Finding the biaxial strain in the (0001) plane that gives GeSnTe2 (R3m) a chosen mean nearest-neighbour distance

Question: at which biaxial strain in the (0001) plane does the mean nearest-neighbour distance of GeSnTe2 (R3m) reach 2.9669 Å, within 0.0030 Å? Calculations with PBEsol in VASP answer it. Only the settings -2, -1, 0, +1 and +2 % are available for runs.

The search starts at 0 %, which gives 2.9511 Å.

So far the value is too low, and stretching a crystal usually moves its atoms apart. Hence the next run uses +1 %. Result: 2.9661 Å. The result is close enough to 2.9669 Å, and the search is complete after two runs.